**Which of the films that contain gallium meets a target electron affinity?**

From a pool of 8 films that contain gallium, one candidate at a time is calculated with r2SCAN+D3(BJ) in GPAW, with the goal of finding an electron affinity of 3.546 eV to within 0.020 eV. All structures had been optimised with r2SCAN before the present calculations.

Earlier calculations provide the band gap for every candidate, as summarised in the following table.

```
candidate        crystal structure   film  band gap (eV)
AlGa2As2P(010)                Imm2  7.9 Å            1.4
AlGa4As5(010)                   Cm  4.0 Å            2.0
AlGaPN(11-20)                 P3m1  8.7 Å            1.1
AlGa2SbAs2(100)              I-4m2  8.2 Å            1.0
GaInAs2(11-20)                 R3m  4.2 Å            1.9
Ga2Te5(100)                   I4/m  7.9 Å            1.5
Ga2O3(0001)                   R-3c  6.7 Å            3.8
AlGaInP3(010)                   Cm  3.9 Å            2.4
```

In the case of films that contain gallium, earlier work shows that a larger band gap is largely associated with a smaller electron affinity, and the search is steered accordingly.

The first candidate, AlGa2As2P(010), gives an electron affinity of 4.061 eV. With the value too high, a larger band gap is sought, and Ga2O3(0001) (3.8 eV) is selected. It returns 3.554 eV. The target is reproduced within the tolerance, and this crystal is accordingly selected.